One candidate at a time, PBEsol calculations in VASP are used to find which of 14 crystals that contain sulfur reaches a mean nearest-neighbour distance of 2.5394 Å, to within 0.0300 Å.

Known mean atomic masses of the candidates:

| candidate | structure | mean atomic mass (u) |
|---|---|---|
| NaLiSO | P3m1 | 19 |
| Be4CdSe4S | Imm2 | 50 |
| Ge2Bi2Te3SeS | Cm | 117 |
| BaMnSO2 | P4/mmm | 51 |
| Cu3PS4 | Pmn2_1 | 44 |
| MgCd2CuS4 | P3m1 | 55 |
| NdFeS3 | cubic perovskite | 59 |
| InAuS2 | P3m1 | 94 |
| La6Ag2SiGeS14 | P3 | 67 |
| Na2CaZrS4 | Pc | 38 |
| CdPb3Se2S2 | I4/mmm | 120 |
| VMoS5 | I4mm | 44 |
| Mg3ZnS4 | P-6m2 | 33 |
| Sb4Se3SI4 | Pm | 105 |

The selection was guided by earlier results for crystals that contain sulfur, according to which those with a higher mean atomic mass mostly have a larger mean nearest-neighbour distance. Starting with CdPb3Se2S2, a mean nearest-neighbour distance of 2.8658 Å is obtained. The value exceeds the target. A lower mean atomic mass is chosen, that of La6Ag2SiGeS14 (67 u), giving 2.4348 Å. Below target, hence a candidate with a higher mean atomic mass: InAuS2 (mean atomic mass 94 u) gives 2.4547 Å. The value falls short of the target. A higher mean atomic mass is chosen, that of Sb4Se3SI4 (105 u), giving 2.7898 Å. Search closed without a match. From the results so far and the rule used to guide the search, the wanted crystal is expected to have a mean atomic mass between 94 u and 105 u, but none of the untried candidates falls in that range. The closest result was obtained for InAuS2, at 2.4547 Å. Runs made: four runs.